For Fe4Si3Ge (R3), the aim is a mean nearest-neighbour distance of 2.309 Å, within 0.001 Å, and the quantity to be varied is the biaxial strain in the (0001) plane. The calculations were carried out at the MACE-MPA-0 level in MACE. Calculations are, however, available only at 0, +1, +2 and +3 %, so the answer must be drawn from these settings alone.

A first calculation at 0 % produces 2.289 Å. +2 % is the setting taken next. The reasoning is straightforward: the value is at present too low, and stretching a crystal usually moves its atoms apart. At +2 % the calculation gives 2.301 Å. On a linear estimate, the target should be met at approximately +3.3 %. The closest setting on offer is +3 %, and there the result is 2.308 Å. The target of 2.309 Å is thereby met to within the tolerance, and the search stops here.

A complete record of the runs, in the order made, is given in the table below.

| strain (%) | mean nearest-neighbour distance (Å) |
|---|---|
| 0 | 2.289 |
| 2 | 2.301 |
| 3 | 2.308 |